## The share of Se replaced by Te required for a set lattice parameter c in Zn2Cd2SeS3 (P3m1)

Which share of Se replaced by Te gives Zn2Cd2SeS3 (P3m1) a lattice parameter c of 13.593 Å, to within 0.010 Å? Calculations with MACE-MPA-0 in MACE are used to find out. Consider only 0, 33.3, 66.7 and 100 %, since runs at any other setting are not possible here.

We begin at 100 % and obtain 13.681 Å. At the outermost setting the value is too high. The remaining candidates all lie on one side, and the next is 33.3 %. This run gives 13.516 Å. From the last two runs, a linear estimate gives 64 %. The run at the nearest setting, 66.7 %, yields 13.591 Å. Since this agrees with the target 13.593 Å within the tolerance, the search stops here.